**Search over share of Re replaced by Os for a target Poisson's ratio of Re (hcp)**

Calculations with PET-OMAD-S in UPET 0.3.1 were used to find at which share of Re replaced by Os the Poisson's ratio of Re (hcp) came to 0.3167, within 0.0030. Runs were possible only at 0, 12.5, 50, 87.5 and 100 %.

The first run, at 100 %, gave 0.2429. Starting from an extreme setting gave a value that was too low. With every remaining setting on one side, 87.5 % was tried next, and the result was 0.2504. The step had been in the right direction but too short. A run at 50 %, further along, gave 0.2778. Continuing the same way, the next run was made at 12.5 %, giving 0.3178. The result matched the target of 0.3167 within the tolerance, and no further runs were made. Between the runs, interpolation gave about 13.5 % as the setting for exactly 0.3167.